Among 9 crystals that contain fluorine, we search for a density of 3.22 g/cm³, with a tolerance of 0.20 g/cm³. The density is calculated for one candidate after another, with PBE+D3(BJ) in CP2K 2026.2. For each candidate, the mean atomic mass is known in advance. The values are listed here.

| candidate | mean atomic mass (u) |
|---|---|
| Hg2AsF (P3m1) | 123.8 |
| Ca2AsF (P-3m1) | 43.5 |
| Ca2NF (P-3m1) | 28.3 |
| KF (rock salt) | 29.0 |
| Sn2NClF4 (Pmmm) | 45.4 |
| Ca2PF (P-3m1) | 32.5 |
| CsRbF2 (P4/mmm) | 64.1 |
| LuAgNF (R3m) | 79.0 |
| AgF2 (fluorite) | 48.6 |

The choice was guided by earlier results for crystals that contain fluorine. In that group, those with a higher mean atomic mass mostly have a higher density. We start with Ca2NF. The result is 2.99 g/cm³. The result is below the target. The next candidate should have a higher mean atomic mass. We choose Ca2PF, at 32.5 u. It gives 2.44 g/cm³. With Ca2PF, we got further from the target. This does not fit the rule of thumb. The mean atomic mass is only part of the story. The search continues. Since the result is too low, we look for a higher mean atomic mass. Ca2AsF has 43.5 u. Its result is 3.09 g/cm³. This is within the tolerance of the target. So this is the crystal we were looking for.